Which of 12 crystals that contain oxygen has a degree of spin polarisation near the Fermi level of 92.22 %, to within 3.00 %? I answer it with vdW-DF-cx in SIESTA, one candidate after another. We already have the volume per atom for every candidate from earlier calculations. They are:

```
candidate           volume per atom (Å³)
ScFeBi2O6 (C2/m)                    12.5
ZnCoO2 (P-6m2)                      11.1
ZnFeO2 (P-6m2)                      11.4
Sr2TaFeO6 (P4/mmm)                  12.4
CrO2 (P4_2/mnm)                      9.4
Mg2Co3O5 (I-4m2)                    11.4
MnZnO2 (P-6m2)                      12.0
TiAl3O6 (R3)                         9.2
FeRuBi2O6 (C2/m)                    12.2
AlFeBi2O6 (C2/m)                    11.1
CaCoO2 (P4/mmm)                     11.2
TiGa3O6 (R3)                        10.3
```

For crystals that contain oxygen, earlier results show the degree of spin polarisation near the Fermi level mostly falling as the volume per atom rises. I use this to pick the next candidate.

First comes CaCoO2. Its degree of spin polarisation near the Fermi level is 74.24 %.

Since the result lies below the target, I pick TiGa3O6, whose volume per atom is smaller at 10.3 Å³. It gives 92.05 %.

This lies within the tolerance, so the search ends with this crystal after two runs.